Question: which biaxial strain in the (001) plane brings the band gap of ZrHfGe2O8 (I-4) to 4.151 eV, within 0.030 eV? Method: PBE in GPAW. The choice of setting is limited to -4.5, -3, -1.5 and 0 %.

First run: 4.211 eV at -3 %. The value is above the target. A second run at 0 % is needed to find the direction. It gives 3.906 eV.

The target is bracketed by -3 % and 0 %. A run at -1.5 %, inside that range, gives 4.063 eV. The target of 4.151 eV is bracketed by -3 % and -1.5 %. These are adjacent settings. Neither result lies within the tolerance. -3 % gives the closest value, 4.211 eV. On a straight line between the two, the target is reached at about -2.4 %.